The aim is to find the pressure at which the volume per atom of TiSO5 (Pnma) comes to 13.68 Å³, within 0.05 Å³, using MACE-MPA-0+D3(BJ) calculations in MACE. Calculations can be carried out only at the following settings: 0, 1.5, 3, 4.5 and 6 GPa.

At 1.5 GPa, the first run gives 13.77 Å³.

It is known that pressure lowers the volume per atom. With the current value too high, the search moves to 3 GPa, and the run returns 13.54 Å³.

None of the available settings gives a result within the tolerance. The target of 13.68 Å³ falls between the results of the neighbouring settings 1.5 GPa and 3 GPa. 1.5 GPa is the closer of the two, with 13.77 Å³, and a straight line between both results meets the target at about 2.1 GPa.